Using VASP and r2SCAN, we sought the biaxial strain in the (001) plane at which the density of Si3Ge2SnC2 (Cm) comes to 4.662 g/cm³, with a tolerance of 0.006 g/cm³. No setting other than -1, -0.5, 0, +0.5 and +1 % can be run.

The first run, at 0 %, gives 4.693 g/cm³. Because stretching a crystal usually lowers its density, a result that is too high points to +0.5 %. That run gives 4.660 g/cm³. The result is within tolerance, which ends the search after two runs. Exactly 4.662 g/cm³ would follow at roughly +0.470 %, interpolated between runs.